Among 10 crystals of 5 elements, we look for a formation energy of -2.17 eV/atom, within 0.10 eV/atom. Calculations with MACE-MPA-0 in MACE handle one candidate at a time. Each candidate's mean nearest-neighbour distance is already known from past calculations. The table gathers them in one place.

<table>
<tr><th>candidate</th><th>mean nearest-neighbour distance (Å)</th></tr>
<tr><td>YSc2Al2GaN6 (C2)</td><td>2.10</td></tr>
<tr><td>TiNbSiGeO8 (I-4m2)</td><td>1.77</td></tr>
<tr><td>Al2GaSb3As4P2 (Cm)</td><td>2.51</td></tr>
<tr><td>CaLi4Ta4PbO14 (Cmmm)</td><td>2.05</td></tr>
<tr><td>Ga6In2SbAsP6 (P1)</td><td>2.43</td></tr>
<tr><td>Ti3Cu2P6TeO24 (R3)</td><td>1.63</td></tr>
<tr><td>LaY3Si6N8O6 (Cm)</td><td>1.81</td></tr>
<tr><td>Zn4Si2GeSnO12 (R3)</td><td>1.91</td></tr>
<tr><td>Al2GaIn4BSb8 (Cm)</td><td>2.61</td></tr>
<tr><td>Zn2Al2GaInO8 (Pm)</td><td>1.95</td></tr>
</table>

Past calculations on crystals of 5 elements point to a trend. A larger mean nearest-neighbour distance mostly comes with a higher formation energy. This guides the choice of candidates.

The first candidate is Zn4Si2GeSnO12. Its formation energy comes out at -1.92 eV/atom. That is too high, so the next candidate should have a smaller mean nearest-neighbour distance. The choice is LaY3Si6N8O6, whose mean nearest-neighbour distance is 1.81 Å. It gives -2.19 eV/atom. The result falls within the tolerance. This is the crystal the search set out to find.